Calculations with PBE+D2, run in ABINIT, are used to find the biaxial strain in the (0001) plane that gives C (P6_3/mmc) a density of 2.399 g/cm³ within 0.010 g/cm³. Runs may be made at -1.2, 0, +1.2 and +2.4 %. No other settings are possible.

Starting at +1.2 %, the result is 2.280 g/cm³. As stretching a crystal usually lowers its density, and the present result is too low, the setting 0 % lies on the appropriate side. Its run gives 2.354 g/cm³. Drawing a straight line through the last two results places the target at about -0.7 %. The run is made at -1.2 %, the nearest setting, and gives 2.425 g/cm³. Neither -1.2 % nor 0 % gives a result within the tolerance, although the target of 2.399 g/cm³ lies between them and no setting exists between the two. Of these, -1.2 % is closer, with 2.425 g/cm³. By a straight line between the two results, the target would be reached at about -0.8 %.